# Finding the strain along [100] under uniaxial stress at which Ge2SiN4 (I-42d) reaches a given band gap

At which strain along [100] under uniaxial stress would the band gap of Ge2SiN4 (I-42d) come to 3.93 eV, within 0.02 eV? This was determined by HSE06@PBE calculations in GPAW. Before these calculations, the structures had been relaxed with PBE. Only the settings -3, -1.5, 0, +1.5 and +3 % were available for the runs.

The search began at 0 %, which gave 3.81 eV. As the value fell short of the target and one run could not show the direction, a second run was made at -3 %. It returned 3.94 eV. The result lay close enough to the target of 3.93 eV, so the search stopped here.